# MoSi2 (P6_222): biaxial strain in the (0001) plane required for a given volume per atom

Calculations with PET-OMAD-S in UPET are used to find the biaxial strain in the (0001) plane at which the volume per atom of MoSi2 (P6_222) equals 13.644 Å³ to within 0.030 Å³. Runs can only be made at the following settings: 0, +1.2, +2.4 and +3.6 %.

Starting at 0 %, the result is 13.220 Å³. The result so far is too low, and stretching a crystal usually gives it more volume. On that basis the search continues with +2.4 %, which returns 13.630 Å³. This agrees with the target within tolerance, which ends the search.